The mean nearest-neighbour distance of Li2TaNbO6 (R3) as a function of pressure

The question here: at what pressure does the mean nearest-neighbour distance of Li2TaNbO6 (R3) reach 1.924 Å, within 0.001 Å? We answer it with PBE calculations in SIESTA. Only the settings 0, 2, 4, 6 and 8 GPa can actually be computed here.

Starting at 0 GPa, we obtain 1.944 Å. The current value is too high. From physics, pressure usually brings the atoms closer together, so the search moves on to 2 GPa. The result is 1.937 Å.

Going by a straight line through the two latest runs, the target sits at about 5.7 GPa. We run at 6 GPa and obtain 1.926 Å. Right direction, too small a step. Going on to 8 GPa gives 1.920 Å. Neither 6 GPa nor 8 GPa gives a result within the tolerance, although the target of 1.924 Å lies between them. Of the two, 6 GPa comes closest with 1.926 Å. Drawing a straight line between the two results, we would reach the target at about 6.7 GPa.